# Search among films that contain titanium for a given work function

Sought among 12 films that contain titanium: a work function of 4.76 eV, within 0.08 eV. Candidates are calculated one at a time with PBE in VASP. Earlier calculations give the mean nearest-neighbour distance of each candidate:

| candidate | crystal structure | film | mean nearest-neighbour distance (Å) |
|---|---|---|---|
| HfTiCN(110) | P4/mmm | 4.5 Å | 2.1405 |
| TiNb(100) | Cmmm | 9.8 Å | 2.7559 |
| TiMo4(010) | Fmmm | 6.8 Å | 2.6895 |
| TiSi(110) | – | 7 Å, Si at the surface | 2.5157 |
| TiSb2(101) | I4/mcm | 11.0 Å | 2.8218 |
| TiTaSi4(100) | Amm2 | 5.3 Å | 2.4956 |
| TiIrSi2(100) | Pmn2_1 | 5.9 Å | 2.4732 |
| TiS(11-20) | – | 8 Å, S at the surface | 2.4292 |
| Ti3VCN(100) | Imm2 | 8.1 Å | 2.0080 |
| HfTiC(100) | Cmmm | 7.1 Å | 2.1546 |
| TiPtSi2(010) | Pmc2_1 | 4.7 Å | 2.4627 |
| HfTiN2(110) | P4/mmm | 4.4 Å | 2.1231 |

In earlier results for films that contain titanium, mean nearest-neighbour distances and work functions mostly rise together: a larger mean nearest-neighbour distance usually means a larger work function. This guides the choice.

1. The first candidate, Ti3VCN(100), gives 3.45 eV.
2. Below the target, so a larger mean nearest-neighbour distance is tried next. TiPtSi2(010), at 2.4627 Å, gives 4.74 eV.

This crystal is the one looked for, and the search ends here.